## Finding the pressure at which Si3Ge (C2/m) reaches a target density

Calculations with r2SCAN in GPAW were used to determine the pressure at which Si3Ge (C2/m) attains a density of 3.23 g/cm³, within 0.01 g/cm³. Only the settings 0, 1, 2, 3 and 4 GPa are accessible in the present set of runs.

Our initial setting of 4 GPa gives 3.26 g/cm³.

At this stage the result was too high. It is known that pressure raises the density, so 3 GPa was chosen next, giving 3.23 g/cm³.

The result agrees with the target of 3.23 g/cm³ within the tolerance, so the search stopped here.